Task: find which of 9 germanium vacancies in crystals that contain nitrogen has a defect formation energy of 6.368 eV, within 0.050 eV. The defect formation energy is calculated for one candidate at a time, with PBE in the unnamed code. Earlier runs already give the maximum shift of a host atom for all candidates. See the table.

```
candidate   crystal structure                                                                 defect  max. shift of a host atom (Å)
SiGeN2O                    Cm  Ge vacancy, −1.5% biaxial strain in the (001) plane, cell of 34 atoms                            0.4
Ge2SiN4                    Cc                             Ge vacancy (site 2 of 2), cell of 27 atoms                            0.2
SiGe5N8                    Pm                             Ge vacancy (site 4 of 5), cell of 41 atoms                            0.3
Si2GeN4                  Imma                                           Ge vacancy, cell of 55 atoms                            0.1
SiGe4SnN8                 R3m                             Ge vacancy (4-fold site), cell of 27 atoms                            0.2
Si3Ge3N8                   Pm                             Ge vacancy (site 2 of 3), cell of 41 atoms                            0.2
Ge3N4                  P6_3/m                                           Ge vacancy, cell of 27 atoms                            0.4
Ge5SnN8                    Pm                             Ge vacancy (site 1 of 5), cell of 27 atoms                            0.2
Si3Ge2SnN8                 Pm                             Ge vacancy (site 2 of 2), cell of 27 atoms                            0.9
```

For germanium vacancies in crystals that contain nitrogen, earlier results show a trend: those with a larger maximum shift of a host atom mostly have a higher defect formation energy. The search uses this.

The Ge vacancy in Ge3N4 is calculated first and gives 8.768 eV.

Above target. Next candidate: the Ge vacancy in Si2GeN4, whose maximum shift of a host atom is smaller at 0.1 Å. Result: 6.392 eV.

This crystal fits the target 6.368 eV. The search ends here, after two runs.